RhRu11 (Amm2): finding the biaxial strain in the (010) plane that gives a chosen density

For RhRu11 (Amm2), the density depends on the biaxial strain in the (010) plane. Runs with PBEsol in the unnamed plane-wave code are used to find where it equals 13.001 g/cm³, within 0.040 g/cm³. The available runs are limited to -2.4, -1.2, 0, +1.2 and +2.4 %.

The first run, at +2.4 %, gives 12.189 g/cm³. The value so far is too low. It is known that stretching a crystal usually lowers its density. The next setting is therefore +1.2 %, on the side this points to. It gives 12.399 g/cm³. The last two runs define a straight line. It meets the target at roughly -2.2 %, so the next run is at -2.4 %. The value is 13.008 g/cm³. This value is close enough to the target of 13.001 g/cm³. No further run is needed.

The complete sequence of runs is given in the table that follows. Each row corresponds to one run, in chronological order.

<table>
<tr><th>strain (%)</th><th>density (g/cm³)</th></tr>
<tr><td>2.4</td><td>12.189</td></tr>
<tr><td>1.2</td><td>12.399</td></tr>
<tr><td>-2.4</td><td>13.008</td></tr>
</table>